**Minimum direct gap among crystals of space group P3_121**

Task: pick out, from 10 crystals of space group P3_121, one with a minimum direct gap of 2.462 eV (within 0.200 eV). The minimum direct gap comes from r2SCAN runs in VASP 6.6.1, one crystal per run.

The table shows the mean nearest-neighbour distance for every candidate, taken from earlier calculations.

\begin{tabular}{lr}
\hline
candidate & mean nearest-neighbour distance (Å) \\
\hline
AlAsO4 & 1.69 \\
BeF2 & 1.55 \\
AlSbO4 & 1.77 \\
HgSe & 2.52 \\
AlNO4 & 1.44 \\
BSbO4 & 1.54 \\
B2S3 & 1.80 \\
B2O3 & 1.37 \\
BPO4 & 1.47 \\
AlPO4 & 1.56 \\
\hline
\end{tabular}

Earlier work on crystals of space group P3_121 helps here. In those crystals, the minimum direct gap mostly falls as the mean nearest-neighbour distance rises. So we pick candidates accordingly.

Start with AlPO4. The calculated minimum direct gap is 6.631 eV. The result is above the target. We move to B2S3, with a larger mean nearest-neighbour distance of 1.80 Å. Its result is 2.556 eV. So this crystal is the one sought. We stop here.